Searching crystals of two elements for a chosen c-axis phonon-limited resistivity at 300 K

We have 9 crystals of two elements and want one with a c-axis phonon-limited resistivity at 300 K of 4.85 μΩ cm, within 0.70 μΩ cm. The c-axis phonon-limited resistivity at 300 K is calculated for one candidate at a time, with PBEsol using the unnamed plane-wave code. The table below lists the Drude plasma energy of each candidate, taken from earlier calculations.

| candidate | structure | Drude plasma energy (eV) |
|---|---|---|
| AlRu | P3m1 | 4.115 |
| CuO | P4_2/mmc | 3.716 |
| TaMo5 | P4/mmm | 7.488 |
| Re2W3 | R-3m | 7.938 |
| Al3Ag | P-3m1 | 9.207 |
| MoC | WC type | 4.294 |
| NbMo | P4/mmm | 7.382 |
| Zn3Pt | P-6m2 | 7.002 |
| Ni3Sn | I4/mmm | 5.083 |

The choice is guided by earlier results for crystals of two elements. In these, a higher Drude plasma energy mostly comes with a lower c-axis phonon-limited resistivity at 300 K. First we calculate AlRu and obtain 50.67 μΩ cm. This is too high, so a crystal with a higher Drude plasma energy comes next: Re2W3, with 7.938 eV. It gives 15.62 μΩ cm. A straight line through the last two results puts the target at a Drude plasma energy of about 9.113 eV. Of the remaining candidates, Al3Ag comes nearest, with 9.207 eV, and gives 5.46 μΩ cm. Since the result lies within the tolerance of the target, this is the crystal we were searching for.